# Searching among crystals of four elements for a given maximum zone-centre phonon frequency without LO shift

One of 10 crystals of four elements is wanted whose maximum zone-centre phonon frequency without LO shift is 690 cm⁻¹ within 20 cm⁻¹. The maximum zone-centre phonon frequency without LO shift comes from MACE-MPA-0 runs in MACE, one crystal per run.

Earlier calculations give the following mean nearest-neighbour distances for the candidates.

```json
[
  {"candidate": "CoCuSbAs (P3m1)", "mean nearest-neighbour distance (Å)": 2.4675},
  {"candidate": "Al2Ga3As2N3 (R3m)", "mean nearest-neighbour distance (Å)": 2.0838},
  {"candidate": "ScNiAu2O4 (P-3m1)", "mean nearest-neighbour distance (Å)": 2.0407},
  {"candidate": "RbLuAsI (R3m)", "mean nearest-neighbour distance (Å)": 3.0650},
  {"candidate": "SrMgTi2O6 (I4mm)", "mean nearest-neighbour distance (Å)": 1.9483},
  {"candidate": "YScTi2O6 (P-3m1)", "mean nearest-neighbour distance (Å)": 2.0394},
  {"candidate": "MoTeSeO9 (Amm2)", "mean nearest-neighbour distance (Å)": 1.8661},
  {"candidate": "CaHf2PbO6 (Amm2)", "mean nearest-neighbour distance (Å)": 2.1337},
  {"candidate": "Sr2ZrSnO6 (P4/m)", "mean nearest-neighbour distance (Å)": 2.1982},
  {"candidate": "CsLuHf2O6 (Pmm2)", "mean nearest-neighbour distance (Å)": 2.1162}
]
```

Among crystals of four elements, a larger mean nearest-neighbour distance has mostly gone with a lower maximum zone-centre phonon frequency without LO shift in earlier results, and the search uses this. We start with SrMgTi2O6 and obtain 799 cm⁻¹. The value exceeds the target, so the next candidate has a larger mean nearest-neighbour distance. CsLuHf2O6, at 2.1162 Å, gives 700 cm⁻¹. It meets the target 690 cm⁻¹, and the search ends with this crystal.